Which of these 11 crystals that contain nickel has a density of 9.364 g/cm³, within 0.100 g/cm³? We calculate the density one candidate at a time with LDA in GPAW 26.7.0.

Listed below is the known mean atomic mass for each of the candidates.

```
candidate           mean atomic mass (u)
ZrAlNi2 (Heusler)                     59
Ni2Ge (P6_3/mmc)                      63
NiPtGe2 (Pmc2_1)                     100
ZrNi4Sn (F-43m)                       74
FeNi3 (Cu3Au type)                    58
AlNiCu (Imm2)                         50
NiWO4 (P2/c)                          51
Co3NiSi8 (I4/mmm)                     38
TiGaNi (P-62m)                        59
NiCu2 (Immm)                          62
NiPdSn2 (Pmn2_1)                     101
```

Earlier results for crystals that contain nickel show that those with a higher mean atomic mass mostly have a higher density. We use this to choose the next candidate. First up is ZrNi4Sn, which gives 9.544 g/cm³. Too high. We move to a lower mean atomic mass and take Ni2Ge, with 63 u, which gives 9.486 g/cm³. A linear estimate through the last two points suggests a mean atomic mass near 40 u. Co3NiSi8, with 38 u, is the nearest candidate left, and it gives 5.150 g/cm³. Drawing a line through the last two points, the target sits near a mean atomic mass of 62 u. NiCu2 comes closest with 62 u and gives 9.706 g/cm³. Since that is too high, we choose FeNi3, with a lower mean atomic mass of 58 u, and obtain 9.388 g/cm³. That matches the target 9.364 g/cm³ within the tolerance, so this is the crystal we wanted.